At which pressure does ZrGeO4 (I4_1/a) reach a mean nearest-neighbour distance of 1.8304 Å, within 0.0010 Å? I worked this out with PBEsol calculations in VASP. Only 0, 5, 10 and 15 GPa are available as settings for these runs.

At 0 GPa, the first result was 1.8398 Å.

With the current value too high, and given that pressure usually brings the atoms closer together, the sensible next step was 5 GPa. It produced 1.8310 Å. With that, the target of 1.8304 Å is met within the tolerance, and the search is done.